SiGe2Sn3 (Imm2): volume per atom controlled by biaxial strain in the (001) plane

Calculations with PBEsol, carried out in VASP 6.6.1, are used to find the biaxial strain in the (001) plane that brings the volume per atom of SiGe2Sn3 (Imm2) to 28.207 Å³, within 0.060 Å³. The data cover the settings -2, -1, 0, +1 and +2 % and no others.

At 0 %, the starting point, the result is 27.951 Å³. It is known that stretching a crystal usually gives it more volume. With the current value too low, the next run uses +2 % and yields 28.523 Å³.

On a straight line through the previous two results the target falls at about +0.9 %. Running at +1 %, the nearest setting, gives 28.243 Å³. The search is complete after three runs, since the result lies within the tolerance.